## Choosing thickness of a film with (100) faces to set the electron affinity of Zn2CdSeS2 (I-4m2)

At which thickness of a film with (100) faces does the electron affinity of Zn2CdSeS2 (I-4m2) reach 3.936 eV, within 0.030 eV? I answer this with PBEsol+D3(BJ) calculations in VASP 6.6.1. All calculations start from structures relaxed with r2SCAN. I can run calculations only at the following settings: 4, 5.9, 7.9 and 9.9 Å.

I start at 4 Å and obtain 3.602 eV. My first run used the setting at one end of the range, and its result came out too low. That leaves only settings on one side, so I ran 5.9 Å next, which gives 3.921 eV. The value is close enough to 3.936 eV, so I end the search after two runs.